For ZnBeSe2 (R3m), I searched for the biaxial strain in the (0001) plane that gives an isotopically pure lattice thermal conductivity at 300 K of 23.47 W/(m K) within 0.10 W/(m K), using PBEsol in VASP. Only 0, +0.5, +1 and +1.5 % can be run, and nothing in between.

First run, at 0 %: 25.00 W/(m K). Result of the first run is too high, and it was taken at the outermost setting. The search therefore continues on the only side left, with +1 %, giving 23.53 W/(m K). That is within the tolerance of the target, so the search stops here after two runs.